At which pressure does the volume per atom of Cu2IrReN6 (R-3) come to 9.685 Å³, within 0.030 Å³? Calculations with PBEsol in GPAW answer this. Runs are possible at 0, 4, 8, 12 and 16 GPa and at no other setting.

The search begins at 0 GPa. The result is 10.102 Å³. So far the result is too high. It is known that pressure lowers the volume per atom, and this points to 8 GPa as the next setting. That run gives 9.806 Å³. A linear estimate from the last two runs puts the target at about 11.3 GPa. We run the nearest available setting, 12 GPa, and get 9.673 Å³. The value falls within the tolerance of the target, which completes the search in three runs.